Which of 12 crystals that contain indium has a minimum optical phonon frequency of 36.37 cm⁻¹, within 4.00 cm⁻¹? We calculate the minimum optical phonon frequency for one candidate at a time, using PBE in the unnamed code.

We already have the mean nearest-neighbour distance for each candidate from earlier calculations. Here they are.

| candidate | structure | mean nearest-neighbour distance (Å) |
|---|---|---|
| GaInTe2 | P4/mmm | 3.0548 |
| Al3GaIn2P6 | P3m1 | 2.4141 |
| Al2InN3 | P3m1 | 1.9345 |
| Al2InN3 | Cmc2_1 | 1.9509 |
| InB3O6 | C2 | 1.4533 |
| InAg2Sn | P-6m2 | 2.9901 |
| InB3N4 | P3m1 | 1.6091 |
| In2PN | P-4m2 | 2.3258 |
| In2AsP | I-42d | 2.6096 |
| Al2Ga3InN6 | P-4m2 | 1.9601 |
| InBSbP | R3m | 2.2088 |
| In2CuAg4Pd | Pmm2 | 2.8440 |

I used a trend from earlier results for crystals that contain indium. In these, a larger mean nearest-neighbour distance mostly comes with a lower minimum optical phonon frequency.

We start with In2PN. The result is 84.68 cm⁻¹. This is too high. So we pick a crystal with a larger mean nearest-neighbour distance: GaInTe2, with 3.0548 Å. It gives 34.68 cm⁻¹. This result is within the tolerance, so the search is over. This is the crystal we wanted.